Screening crystals of space group Cm for a set estimated Vickers hardness

Here we ask which of 11 crystals of space group Cm comes within 0.1 GPa of an estimated Vickers hardness of 4.0 GPa. Calculations with SevenNet-l3i5+D3(BJ) in SevenNet 0.13.0 are run for one candidate after another.

The table below gives the formation energy for each candidate, taken from earlier calculations.

```
candidate     formation energy (eV/atom)
AlGa2InSbAs3                     -0.2163
GaIn5Sb5As                       -0.0569
AlGaIn2Sb4                       -0.0596
AlIn3Sb4                         -0.0456
AlGa4As4P                        -0.3610
AlIn4As4P                        -0.2357
Al3Ga5As4P4                      -0.4206
Al4SbAs3                         -0.3183
Al2GaIn3Sb6                      -0.0495
GaIn5Sb6                         -0.0399
Al3InSbAs3                       -0.2661
```

When choosing among crystals of space group Cm, it helps that a higher formation energy has mostly gone with a lower estimated Vickers hardness in earlier results for such crystals. We let this guide the search.

1. Our first calculation is for AlGa2InSbAs3, with a result of 3.6 GPa.
2. Too low. The next candidate should have a lower formation energy, so we pick Al3InSbAs3, with -0.2661 eV/atom, and get 3.7 GPa.
3. From a straight line through the previous two results, the target should sit at a formation energy near -0.4155 eV/atom. The best match left is Al3Ga5As4P4, whose formation energy is -0.4206 eV/atom, and it gives 5.2 GPa.
4. A straight line through the last two results puts the target at a formation energy of about -0.2970 eV/atom. Of the candidates left, Al4SbAs3 comes nearest (-0.3183 eV/atom), and it gives 4.0 GPa.

So this crystal is the one we were searching for, and we can stop here.